The question here is which biaxial strain in the (0001) plane brings the volume per atom of CdGeP2 (R3m) to 22.395 Å³, within 0.090 Å³. We answer it with PBEsol calculations in VASP. The possible settings are -3, -1.5, 0, +1.5 and +3 %. Runs at other values are not an option.

A first calculation at +1.5 % yields 23.252 Å³. With the current value too high, we can use a simple physical fact. Stretching a crystal usually gives it more volume. Following this, the search moves to -1.5 % and obtains 22.354 Å³. This is close enough to the target of 22.395 Å³, and the search stops.